At which share of N replaced by Cl does the density of states near the Fermi level of Zr3HfN4 (Imm2) come to 0.374 states/eV per atom, within 0.006 states/eV per atom? I used r2SCAN calculations in the unnamed plane-wave code to find out. The answer has to come from runs at 0, 6.25, 12.5 and 25 %, as I cannot run at any other setting.

My first run was at 6.25 %, and the result is 0.272 states/eV per atom. That is too low, and one run does not show which way to go, so I made a second run at 0 %. It gives 0.250 states/eV per atom. Wrong direction. On the other side, at 12.5 %, the result is 0.322 states/eV per atom. The linear estimate from the last two runs is about 21.5 %. I used 25 %, the nearest setting available, and it gives 0.371 states/eV per atom. This is within the tolerance, so I ended the search here.